The question is which of 11 films that contain titanium reaches an ionisation energy of 4.028 eV, within 0.200 eV. Candidates are calculated one after another using PBEsol in VASP 6.6.1. These calculations use structures previously relaxed with PBE.

Band gap of each candidate, from earlier calculations:

```
candidate	crystal structure	film	band gap (eV)
SrTiO3(100)	I4/mcm	11.1 Å	2.5
KTiS2(11-20)	R-3m	3.7 Å	0.2
TiC(110)	zinc blende	6.7 Å	0.3
HfTi2Si3C6(010)	Cm	14.5 Å	0.5
TiBrCl(100)	P4/nmm	6.9 Å	0.4
TiO2(001)	C2/m	6.3 Å	2.5
TiS2(110)	Pca2_1	12.7 Å	0.5
Sr2HfTiO6(100)	I4/m	11.3 Å	2.9
RbNaTiF6(110)	F-43m	12.0 Å	4.3
KLaTi2O6(100)	I-42m	11.1 Å	2.3
HfTiO4(100)	Pmn2_1	3.9 Å	4.2
```

For films that contain titanium, earlier calculations found a higher ionisation energy mostly where the band gap is larger. The next candidate is picked on that basis. First candidate: TiS2(110), with an ionisation energy of 5.512 eV. The value lies above the target. A smaller band gap is called for, and KTiS2(11-20), at 0.2 eV, gives 3.382 eV. A linear estimate from the last two results points to a band gap near 0.3 eV. The closest remaining candidate is TiC(110), at 0.3 eV, which gives 3.813 eV. Since the value is too low, TiBrCl(100) is tried next for its larger band gap of 0.4 eV. It gives 4.012 eV. The search ends here, with this crystal as the answer.